Among 10 crystals that contain selenium, we look for a maximum lasting d-shell moment of 4.2 μB with a tolerance of 0.1 μB. The maximum lasting d-shell moment of each candidate is calculated with PBEsol+DMFT in w2dynamics 1.1.5 on the bands of Quantum ESPRESSO 7.5, one at a time. All structures had first been relaxed with PBEsol. The properties were then calculated with another method. The calculations assume a paramagnet at 600 K.

The table below lists the maximum instantaneous d-shell moment for each candidate. These values come from earlier calculations.

```
candidate,max. instantaneous moment of a d shell (μB)
BaTiSe3 (P4mm),1.50
Cr3Se4 (P-1),3.58
Cr2CoSe4 (C2/m),3.35
NiAg2GeSe4 (Pmn2_1),1.04
CoAg2GeSe4 (Pmn2_1),2.83
FeAg2GeSe4 (Pmn2_1),3.85
MnIn2AgSe3S (Cm),4.22
Fe2Se3 (R-3c),1.69
SrMnSeO6 (P312),3.15
TaVSe5 (P-1),2.04
```

To decide which candidate to try, we use what is known about crystals that contain selenium. Earlier results show that those with a larger maximum instantaneous d-shell moment mostly have a larger maximum lasting d-shell moment.

The first candidate is TaVSe5. Its maximum lasting d-shell moment comes out as 0.9 μB.

Too low. Following the rule of thumb, we pick MnIn2AgSe3S, with a larger maximum instantaneous d-shell moment of 4.22 μB. The result is 4.2 μB.

No further crystals need to be checked, because this result is within the tolerance. This crystal is the one that was looked for.